### Surface energy of PdGe (Pnma) as a function of thickness of a film with (010) faces

For PdGe (Pnma), the thickness of a film with (010) faces is sought at which the surface energy equals 1.377 J/m² within 0.006 J/m². All runs use PBEsol in GPAW. The data cover the settings 3.6, 5.4, 7.1 and 8.9 Å and no others.

Starting at 5.4 Å yields 1.312 J/m². The result falls short of the target. To find the direction, a second run follows at 7.1 Å and yields 1.375 J/m². The search is complete after two runs, since the result lies within the tolerance.